### Screening films that contain antimony for a target electron affinity

I am looking for a crystal among 9 films that contain antimony whose electron affinity is 3.804 eV, give or take 0.030 eV. Each candidate is calculated separately with PBE+D3(BJ) in SIESTA. Before these calculations, all structures had been relaxed with PBE. For each candidate, the band gap is known from earlier calculations:

| candidate | crystal structure | film | band gap (eV) |
|---|---|---|---|
| GaIn2Sb2As(010) | Cm | 6.7 Å | 0.41 |
| GaAlSb2(010) | Pmc2_1 | 7.6 Å | 0.81 |
| Al2Ga3Sb5(100) | I-4m2 | 8.8 Å | 0.69 |
| Sb4Te5Se(010) | Cm | 4.2 Å | 1.51 |
| AlGa2Sb2As(010) | Imm2 | 4.3 Å | 1.18 |
| Ga4InSb5(11-20) | R3m | 8.9 Å | 0.65 |
| Al4SbAsP2(010) | Cm | 8.1 Å | 1.12 |
| In4SbAs3(11-20) | P3m1 | 4.4 Å | 1.76 |
| Ga5Sb2As3(010) | Cm | 8.4 Å | 0.96 |

Earlier results for films that contain antimony show that those with a larger band gap mostly have a smaller electron affinity. This relation guides the choice among the candidates.

The first candidate is Al2Ga3Sb5(100), with an electron affinity of 3.850 eV.

The value lies above the target, which points to a larger band gap. The next candidate is GaAlSb2(010), with 0.81 eV, and it yields 3.810 eV.

This is the crystal I was looking for, so the search ends here.